The search is for a crystal among 10 crystals with the rock-salt structure whose volume per atom is 17.2 Å³ within 0.3 Å³. Calculations with PBE in the unnamed code are done for one candidate at a time.

The known values of mean atomic mass for all candidates are given in the following table.

| candidate | mean atomic mass (u) |
|---|---|
| IrSe | 136 |
| CdS | 72 |
| CdSe | 96 |
| AgW | 146 |
| CdTe | 120 |
| MoGe | 84 |
| AlRu | 64 |
| InAs | 95 |
| MoSe | 87 |
| CdO | 64 |

For crystals with the rock-salt structure, earlier results show that a higher mean atomic mass mostly goes with a larger volume per atom. This was used to guide the choice.

A first calculation for AlRu yields 15.5 Å³.

To bring the result up, MoGe was tried, having a higher mean atomic mass of 84 u. It gives 17.0 Å³.

With the target of 17.2 Å³ matched within tolerance, the search ends at this crystal after two runs.